Among 9 crystals of three elements, a crystal with a minimum direct gap of 4.801 eV, within 0.200 eV, was sought. Candidates were calculated one after another with RPBE in SIESTA. Prior to these calculations, LDA had been used to relax the crystal structures. The following table lists the known mean atomic mass of each candidate.

```
candidate	structure	mean atomic mass (u)
HfSi2O6	C222	36.74
HfSi5N8	I-4	30.78
AlGaO3	C2/m	28.94
NaNbO3	Pna2_1	32.78
Li2LuCl5	I4/m	45.76
Si2CO6	C222	18.24
MgSiO3	C2/m	20.08
Pb3TeSe2	C2/m	151.19
Ge3SnO8	C2/m	38.72
```

Earlier results for crystals of three elements showed that those with a higher mean atomic mass mostly had a smaller minimum direct gap, and this guided the choice of candidates.

The search began with HfSi2O6, which gave 5.612 eV. To bring the value down, the search moved to a higher mean atomic mass: Li2LuCl5, with 45.76 u, gave 4.870 eV. With this result the crystal being looked for had been found, after two runs.